## Controlling the density of TiO2 (P4_2/mnm) by biaxial strain in the (110) plane

The question is at which biaxial strain in the (110) plane the density of TiO2 (P4_2/mnm) reaches 4.372 g/cm³, within 0.020 g/cm³. Calculations with PET-MAD-S 1.6 in UPET 0.3.1 answer it. Calculations are available only at -3, -1.5, 0, +1.5 and +3 %, so the answer must be chosen from these settings.

The search begins at 0 % with a value of 4.251 g/cm³. The value so far is too low. Since stretching a crystal usually lowers its density, the next run uses -3 %, which gives 4.471 g/cm³.

From a linear estimate based on the last two runs, the target should lie near -1.6 %. The run at -1.5 %, the nearest available setting, gives 4.359 g/cm³. This meets the target of 4.372 g/cm³ within the tolerance, and no further runs are needed.

The following table summarizes every run in the sequence in which it was carried out.

```
strain (%),density (g/cm³)
0,4.251
-3,4.471
-1.5,4.359
```